We look for the biaxial strain in the (0001) plane that brings the volume per atom of Ge4Sn3Te3Se4 (R3m) to 25.75 Å³, to within 0.03 Å³, with PBEsol calculations run in VASP. Only 0, +0.8, +1.6 and +2.4 % are available as settings for the runs.

The run at 0 % comes first and returns 25.57 Å³. The current result is too low. Because stretching a crystal usually gives it more volume, the step goes to +0.8 %. It gives 25.76 Å³. That meets the target 25.75 Å³ within the tolerance. Search complete after two runs. Between the runs, interpolation gives about +0.758 % for a value of exactly 25.75 Å³.